The question taken up next concerns CoCuAu2 (C2/m): which pressure gives it a lattice parameter b of 2.7305 Å, to within 0.0020 Å? It is settled by calculations with PBEsol in GPAW. Calculations are available at 0, 3, 6 and 12 GPa and at no other settings.

We begin at 0 GPa, where the calculation yields 2.7569 Å.

With the current result too high, the next step follows from the fact that pressure usually shortens the lattice parameters. That step is 6 GPa, and its value is 2.7307 Å. The target of 2.7305 Å is thereby met within the tolerance, after two runs in all.